Which of 10 crystals of space group P3m1 has a minimum direct gap of 1.67 eV, within 0.10 eV? We calculate the minimum direct gap for one candidate at a time, with HSE06+D3(BJ)-ATM in the unnamed plane-wave code. The structures themselves were relaxed with PBEsol, not with the method used for the values.

The mean atomic mass of every candidate is already known:

| candidate | mean atomic mass (u) |
|---|---|
| Cd5HgSe6 | 103 |
| Al2Ga3InN6 | 38 |
| AlGa5N6 | 38 |
| Cd6TeSeS4 | 84 |
| TaInN2 | 81 |
| Mg6TeSeS4 | 40 |
| AlB5N6 | 14 |
| Cd5HgTe6 | 127 |
| ScAl2Ga3N6 | 33 |
| Cd5HgS6 | 80 |

For crystals of space group P3m1, earlier results suggest that the minimum direct gap is mostly smaller when the mean atomic mass is higher. We let this guide the search.

Starting with Al2Ga3InN6, we get a minimum direct gap of 2.30 eV.

The result is above the target, so we move to a higher mean atomic mass. The crystal Mg6TeSeS4, at 40 u, gives 2.10 eV.

Too high. We pick a crystal with a higher mean atomic mass, Cd5HgS6 (80 u), and get 1.70 eV.

This crystal meets the target within the tolerance, and the search ends after three runs.